For MgTe (P6_3/mmc), the pressure yielding a density of 4.79 g/cm³ to within 0.03 g/cm³ is sought. LDA calculations with VASP are used for this purpose. No settings other than 0, 2, 4, 6 and 8 GPa were available for the calculations.

An initial run at 2 GPa yields 4.32 g/cm³.

6 GPa was tried next, because the value so far was too low and pressure raises the density. It gave 4.64 g/cm³.

A linear estimate from the last two runs places the target near 7.9 GPa, so the closest available setting, 8 GPa, is used next and yields 4.77 g/cm³.

The result falls within the tolerance, and the search was terminated at this point.